## Matching a target net spin moment per atom within films with (11-20) faces that contain cobalt

The search covers 11 films with (11-20) faces that contain cobalt for a net spin moment per atom of 0.35 μB, within 0.03 μB. Each candidate is run separately with PBEsol in GPAW 26.7.0. From earlier calculations, the candidates have the following densities of states near the Fermi level:

```
candidate,crystal structure,film,DOS within 0.2 eV of the Fermi level (states/eV per atom)
CoNiRu(11-20),P3m1,3.8 Å,1.59
AlCo(11-20),WC type,6.8 Å,0.94
ZnCoTe2(11-20),R3m,6.2 Å,0.89
MnCoGe(11-20),P6_3/mmc,8.0 Å,0.88
FeCoNi(11-20),P3m1,3.7 Å,1.32
Mn2Co2SiGe(11-20),P-6m2,4.0 Å,0.98
Co2PBr(11-20),P-6m2,4.8 Å,0.69
CoNiCu(11-20),P3m1,3.7 Å,1.28
AlCo2Cu3(11-20),–,"7 Å, Al at the surface",0.84
ZnCo(11-20),WC type,7.7 Å,0.91
CoNiPt(11-20),P3m1,6.6 Å,1.19
```

Earlier results for films with (11-20) faces that contain cobalt show that a higher density of states near the Fermi level mostly goes with a larger net spin moment per atom, which guides the choice. Starting with FeCoNi(11-20), the calculated net spin moment per atom is 1.75 μB. This is too high. The next candidate should have a lower density of states near the Fermi level. Co2PBr(11-20), at 0.69 states/eV per atom, gives 0.34 μB. This crystal fits the target, so the search stops here.